The question for SiC (zinc blende) is this: at which share of Si replaced by Sn does its density come to 5.47 g/cm³, within 0.20 g/cm³? Calculations with LDA in VASP 6.6.1 will tell us. The calculations, however, can be carried out only at 0, 25, 50, 75 and 100 %, so any answer has to come from among these settings.

At 0 %, the first calculation gives a value of 3.26 g/cm³. A value that is too low at an end of the range tells us which way to go, since settings exist on one side only. The next step is 25 %, and this run gives 4.57 g/cm³. The straight line through the two most recent runs crosses the target at about 42 %. Taking the closest available setting, 50 %, we find 5.59 g/cm³. This meets the target of 5.47 g/cm³ within the tolerance, which brings the search to an end.

For reference, the runs discussed above are gathered in the following table in the order in which they were made.

\begin{tabular}{lr}
\hline
share replaced (\%) & density (g/cm³) \\
\hline
0 & 3.26 \\
25 & 4.57 \\
50 & 5.59 \\
\hline
\end{tabular}